Search for a chosen band gap among crystals of two elements

The search looks among 11 crystals of two elements for one with a band gap of 0.83 eV, within 0.06 eV. Each candidate is calculated in turn with rVV10 in the unnamed code. The mean atomic mass is already available for each candidate. It is shown in the table.

```
candidate          mean atomic mass (u)
Bi2Se3 (Pnma)                       131
MoCl3 (C2/m)                         51
MoS2 (P6_3/mmc)                      53
CoBr2 (CdI2 type)                    73
CrBr3 (R-3)                          73
CS2 (Pbcn)                           25
SiGe (P3m1)                          50
ReTe2 (P6_3/mmc)                    147
Sn2S3 (Pnma)                         67
GeO (Cmc2_1)                         44
BiSe2 (C2/m)                        122
```

In crystals of two elements, the mean atomic mass and the band gap mostly move in opposite directions, as earlier results show. Those with a higher mean atomic mass thus tend to have a smaller band gap. This guided the search.

First, CS2 is tried. It gives a band gap of 2.51 eV. The result is above the target. So the next candidate has a higher mean atomic mass: Bi2Se3, at 131 u. It gives 0.84 eV. This crystal is therefore the one sought.